The search seeks, among 11 crystals with the rock-salt structure, one with a minimum direct gap of 6.17 eV to within 0.10 eV, calculating each candidate in turn with G0W0@PBE in VASP. Structural relaxation preceded the calculations and was done with PBE.

The candidates, with their known mean atomic mass:

```
candidate  mean atomic mass (u)
AlN                        20.5
BaS                        84.7
LiCl                       21.2
MgSe                       51.6
LiI                        66.9
NaBr                       51.4
SrSe                       83.3
BaSe                      108.2
SrO                        51.8
CaO                        28.0
MgS                        28.2
```

Among crystals with the rock-salt structure, a higher mean atomic mass has mostly gone with a smaller minimum direct gap in earlier results. The choice of candidates follows this rule. The first calculation, of BaSe, yields 3.46 eV. Since the value is too low, LiI follows, with its lower mean atomic mass of 66.9 u. The result is 6.03 eV. Too low, so the search turns to a lower mean atomic mass, choosing SrO (51.8 u), which gives 5.09 eV. Against the rule of thumb, SrO lies further from the target, a sign that mean atomic mass is not all that counts. To raise the result, CaO, with a lower mean atomic mass of 28.0 u, is calculated next: 6.19 eV. This crystal meets the criterion, and the search concludes after four runs.